## Search among fluorine-doped crystals for a target substitution energy

Which of 10 fluorine-doped crystals has a substitution energy of 3.7 eV, within 0.1 eV? Candidates are calculated one after another with PBE in the unnamed plane-wave code.

Earlier calculations give the following values of distance to the site's neighbours for the candidates.

```
candidate,crystal structure,defect,mean distance to neighbours (Å)
TaNO,P2_1/c,"F-doped, cell of 24 atoms",2.20
SiO2,P6_322,"F-doped, cell of 36 atoms",1.93
HfWCN,P3m1,"F-doped, cell of 36 atoms",2.36
ZnO,wurtzite,"F-doped, cell of 36 atoms",2.21
TaNbO5,P2_1/m,"F-doped, cell of 28 atoms",2.10
Zr3CN,R3c,"F-doped, cell of 30 atoms",2.41
MnAlO3,P-1,"F-doped, cell of 30 atoms",2.01
TiSi2O6,C2,"F-doped, cell of 36 atoms",2.00
Ba2HfTiO6,Amm2,"F-doped, cell of 40 atoms",2.25
ZrHfTi2O8,Pmm2,"F-doped, cell of 24 atoms",2.25
```

The choice is guided by a trend seen in earlier results for fluorine-doped crystals: as the distance to the site's neighbours rises, the substitution energy mostly falls.

1. The search starts with F-doped TiSi2O6, for which 1.4 eV is obtained.
2. Since the value is too low, F-doped SiO2 is calculated next for its smaller distance to the site's neighbours of 1.93 Å. The result is 3.7 eV.

With two runs made in total, this crystal is identified as the one sought.